For W2Si3Ge (Pm), the strain along [001] under uniaxial stress is sought at which its density comes to 10.210 g/cm³, within 0.010 g/cm³, by means of SevenNet-l3i5 calculations performed with SevenNet. Calculations are available only at -3, -1.5, 0, +1.5 and +3 %, so the answer can be given only in terms of these settings.

A first calculation at −3 % gives a value of 10.407 g/cm³. The value obtained so far is too high, and since stretching a crystal usually lowers its density, the next run was placed at 0 %, which gave 10.270 g/cm³. From a straight line through the last two results, the target should be reached at about +1.3 %, and the run at the nearest available setting, +1.5 %, yields 10.203 g/cm³. Since this agrees with the target of 10.210 g/cm³ within the tolerance, no further runs are needed.

The runs described above are collected in the table below, in the order in which they were carried out.

| strain (%) | density (g/cm³) |
|---|---|
| −3 | 10.407 |
| 0 | 10.270 |
| 1.5 | 10.203 |